# Finding the pressure that gives Li2La2Ti3O10 (I4/mmm) a target volume per atom

The goal is a volume per atom of 11.46 Å³, within 0.07 Å³, for Li2La2Ti3O10 (I4/mmm), and the setting we vary is the pressure. All runs use PET-OMAD-S in UPET. The calculations can only be carried out at 0, 4, 8, 12 and 16 GPa, so the answer has to come from among these settings.

Starting from 16 GPa, the result is 10.13 Å³. Our current value is too low. Physics points the way here: pressure lowers the volume per atom. Following that, we moved to 12 GPa and obtained 10.37 Å³. The change was in the right direction but not large enough, so the next run at 8 GPa goes further and gives 10.71 Å³. From a straight line through the previous two points, the target should lie at roughly −0.8 GPa. Running at the nearest setting, 0 GPa, gives 11.44 Å³. The result is within the tolerance, which completes the search after four runs.